### Determination of the strain along the line at right angles to a shortest lattice vector under uniaxial stress at which GeSb2S4 (single layer) attains a specified band gap

A value of the strain along the line at right angles to a shortest lattice vector under uniaxial stress is sought for which GeSb2S4 (single layer) has a band gap of 0.29 eV, within 0.01 eV. The band gap is calculated with r2SCAN+rVV10 using VASP 6.6.1. The crystal structures were relaxed beforehand with rev-vdW-DF2. Calculations are available only at the settings -2.4, -1.2, 0 and +1.2 %.

The first run, at +1.2 %, gives 0.22 eV.

At the outermost setting used in the first run, the value came out too low, which leaves only the settings on one side. Of these, -1.2 % is taken next and gives 0.32 eV.

A linear estimate from the last two results places the target near -0.5 %. The closest setting available is 0 %, which yields 0.29 eV.

The target of 0.29 eV is thus reached within the tolerance, and the search ends here.